## Looking through crystals that contain selenium for the right volume per atom

The task is to find which of 11 crystals that contain selenium has a volume per atom of 21.812 Å³, within 0.500 Å³. We shall calculate the volume per atom with r2SCAN+rVV10 in the unnamed plane-wave code, taking one candidate after another. The mean atomic mass is already known for all the candidates. It is listed below.

```
candidate,structure,mean atomic mass (u)
Ga5SbTe7Se2,P3m1,101
Zn2SeS,C2/m,60
CdSnSe2,P4mm,97
ZnBe3Se3S,R3m,45
MgPbSeS,R3m,86
GePb3Se4,C2/m,126
NbSnSe2S2,P-3m1,72
Pb6Te3Se2S,Pmm2,151
MoSnSe2S2,P3m1,73
PtWSe2S2,C2/m,100
ZnPbSe2,P6_3mc,108
```

We can use earlier results for crystals that contain selenium here: those with a higher mean atomic mass mostly have a larger volume per atom, so this guides the choice. Our first calculation is for MgPbSeS, and it gives 27.141 Å³. The result is above the target, so the next candidate should have a lower mean atomic mass. We choose ZnBe3Se3S, with 45 u, and get 17.623 Å³. A linear estimate from the last two results suggests a mean atomic mass of about 63 u. Among those left, Zn2SeS is nearest at 60 u. Its result is 17.309 Å³. The result for Zn2SeS has moved away from the target, against the rule of thumb, so mean atomic mass is not all that counts. We carry on with the search. We are below the target, so we go to MoSnSe2S2, whose mean atomic mass is higher at 73 u. This gives 21.593 Å³. This is within the tolerance, so this crystal is the one we were looking for.